Calculations with PET-OMat-S+D3(BJ), run in UPET 0.3.1, are used to find the share of Te replaced by Se that gives BiSbTe2S (Cm) a mean nearest-neighbour distance of 2.855 Å within 0.010 Å. The runs are restricted to the settings 0, 25, 50, 75 and 100 %. Intermediate values cannot be computed.

At 75 %, the first calculation yields 2.786 Å.

Too low. With one run only, the direction is unclear, and a second run at 50 % is made. It yields 2.809 Å.

A linear estimate through the two latest runs gives about 0 %. The run at the nearest setting, 0 %, yields 2.893 Å.

The last two runs, joined by a straight line, point to about 23 %. At 25 %, the nearest setting available, the result is 2.833 Å.

Neither 0 % nor 25 % gives a result within the tolerance, although the target of 2.855 Å lies between them and no setting exists between the two. Of these, 25 % is closer, with 2.833 Å. By a straight line between the two results, the target would be reached at about 16 %.